The aim is to identify, among 14 crystals that contain phosphorus, a crystal with a maximum atomic spin moment of 2.45 μB within 0.20 μB, calculating the maximum atomic spin moment of one candidate after another with PBEsol in the unnamed plane-wave code. Earlier calculations give the mean nearest-neighbour distance of each candidate, as listed in the table below.

| candidate | structure | mean nearest-neighbour distance (Å) |
|---|---|---|
| LiNiP2O7 | C2 | 1.612 |
| Fe3P | I-4 | 2.230 |
| Mn3PO7 | R3m | 1.708 |
| MnNi2P | Heusler | 2.426 |
| MnRhB2P2 | Pm | 2.069 |
| FeNiP4 | P2/m | 2.207 |
| Mn2Co4WMoP4 | Pm | 2.259 |
| Mn2CoNiP2 | P2_1/m | 2.219 |
| Eu3Zn6As5P | P31m | 2.574 |
| AlFe6PN2 | I-42m | 1.960 |
| Na4Cr4As3P | Pmm2 | 2.596 |
| Mn2PCl | Cm | 2.237 |
| Gd2GaAu2P | P-6m2 | 2.702 |
| ScMnNi2P2 | Pmc2_1 | 2.324 |

Earlier results for crystals that contain phosphorus point to a tendency for the maximum atomic spin moment to be larger when the mean nearest-neighbour distance is larger, and the search makes use of this.

The search opens with MnRhB2P2, for which the result is 1.48 μB.

To bring the result up, a crystal with a larger mean nearest-neighbour distance is needed, and Fe3P, with a mean nearest-neighbour distance of 2.230 Å, gives 2.05 μB.

A linear estimate through the previous two points places the target at a mean nearest-neighbour distance near 2.343 Å. Of the untried candidates, ScMnNi2P2 with 2.324 Å lies closest and comes out at 2.93 μB.

By a linear estimate from the last two results, the target corresponds to a mean nearest-neighbour distance near 2.273 Å. The closest remaining candidate is Mn2Co4WMoP4 (2.259 Å), which yields 2.58 μB.

This meets the target of 2.45 μB within the tolerance, so this crystal is the match, after four runs.